Which biaxial strain in the (001) plane gives Pb2SeS (C2/m) a mean nearest-neighbour distance of 2.9936 Å, within 0.0006 Å? This is found by calculation, with PBEsol in VASP. Calculations are limited to 0, +1, +2 and +3 %.

The first run, at +3 %, gives 2.9950 Å.

The value so far is too high. Since stretching a crystal usually moves its atoms apart, the next setting is +1 %, on the side this points to. It gives 2.9898 Å.

A straight line through the last two runs reaches the target at about +2.5 %. The nearest available setting, +2 %, gives 2.9936 Å.

That is within the tolerance, so the search ends here.